**Matching a desired change in volume per atom within a set of point defects in crystals that contain silicon**

The question here is which of 11 point defects in crystals that contain silicon has a change in volume per atom of 14.63 %, to within 0.30 %. I calculated the change in volume per atom of the candidates one after another with optB88-vdW, using CP2K 2026.2. Earlier calculations provide the distance to the site's neighbours for each of the candidates. These values are collected in the table below.

| candidate | crystal structure | defect | mean distance to neighbours (Å) |
|---|---|---|---|
| SiSn | Pmma | 6.25% Sb | 2.82 |
| Pd4Pt2Si3 | Amm2 | 16.7% Sb | 2.70 |
| PtSi | Pnma | 25% Ag | 2.79 |
| Ti3PdSi4 | Pm | 25% Bi | 2.98 |
| SiGe2 | C2/m | B-doped, cell of 24 atoms | 2.16 |
| NiPtSi2 | P4mm | 25% Au | 2.57 |
| NbSi2 | P6_222 | 11.1% Sc | 2.76 |
| SiGe5Sn2 | P3m1 | 25% Sb | 2.72 |
| NbSiC2 | P3m1 | 25% N | 2.05 |
| TaWMo2Si8 | Pmmm | 12.5% In | 2.82 |
| SiC | Imm2 | 25% N, −3% biaxial strain in the (110) plane | 1.87 |

Among point defects in crystals that contain silicon, a larger distance to the site's neighbours has in earlier calculations mostly gone together with a larger change in volume per atom, and I relied on this to choose the next candidate. The search opened with B-doped SiGe2, which yielded -4.13 %. This is too low, so I turned to a crystal with a larger distance to the site's neighbours: Ti3PdSi4 with 25% Bi, whose distance to the site's neighbours is 2.98 Å. It gave 14.68 %. This matches the target of 14.63 % within the tolerance, so the search ended here after two runs.